Target: a linear thermal expansion coefficient at 300 K of 16 ×10⁻⁶/K, within 1 ×10⁻⁶/K, among 9 crystals of three elements. Calculations run one candidate at a time, with PET-OMAD-S in UPET. From earlier calculations, shear modulus for each candidate is as follows.

```
candidate  structure  shear modulus (GPa)
K2HgO2        I4/mmm                 14.7
MgCdAg2      Heusler                 21.8
Al2BP3          Imm2                 56.8
TiGaCu2      Heusler                 32.3
TaRh2Ir       P4/mmm                171.5
ScInAg2      Heusler                 29.8
HfSiO4      I4_1/amd                107.6
TaV2B6          R-3m                214.1
Al2GaP3         P3m1                 43.2
```

In crystals of three elements, shear modulus is a useful guide, since earlier results mostly pair a higher shear modulus with a smaller linear thermal expansion coefficient at 300 K.

A first calculation for ScInAg2 gives 18 ×10⁻⁶/K. The value lies above the target. A higher shear modulus is called for, and Al2GaP3, at 43.2 GPa, gives 3 ×10⁻⁶/K. The last two results give a linear estimate of about 31.6 GPa for the shear modulus. Among the remaining crystals TiGaCu2 is closest, at 32.3 GPa. It gives 16 ×10⁻⁶/K. The search ends here, with this crystal as the answer.